### Screening crystals that contain calcium by band gap

We look for a band gap of 3.51 eV, within 0.30 eV, among 13 crystals that contain calcium. One crystal is calculated at a time. The method is PBE+D3(BJ), and the program is VASP. The input structures had been relaxed with PBE. The table below gives the known mean atomic mass of every candidate.

| candidate | mean atomic mass (u) |
|---|---|
| Ca3ZnCu2O6 (P2/m) | 34 |
| CaO (rock salt) | 28 |
| SrCa2F6 (Immm) | 31 |
| Ca2CdGe (Fmmm) | 66 |
| CaF2 (fluorite) | 26 |
| CaSi2 (R-3m) | 32 |
| CaBe2Ge2 (P4/nmm) | 41 |
| CaF2 (Pnma) | 26 |
| Ca3Cu2HgO6 (P2/m) | 45 |
| CaHCl (P6_3/mmc) | 26 |
| CaF2 (P4/mmm) | 26 |
| Ca3CdCu2O6 (P2/m) | 38 |
| SrCaTeS (R3m) | 72 |

Earlier results for crystals that contain calcium show a trend. Those with a higher mean atomic mass mostly have a smaller band gap. This trend guides the choice of candidates. The first crystal tried is Ca3CdCu2O6, with a band gap of 0.00 eV. This is too low. So a crystal with a lower mean atomic mass is next: CaF2 (fluorite), with 26 u. It gives 7.11 eV. The last two results, joined by a straight line, suggest a mean atomic mass of about 32 u. CaSi2 is nearest among those left, at 32 u. It gives 0.00 eV. The linear estimate for the mean atomic mass is about 29 u. Of the remaining crystals, CaO is closest, at 28 u. The value is 3.64 eV. This crystal reaches 3.51 eV within the tolerance. The search stops here.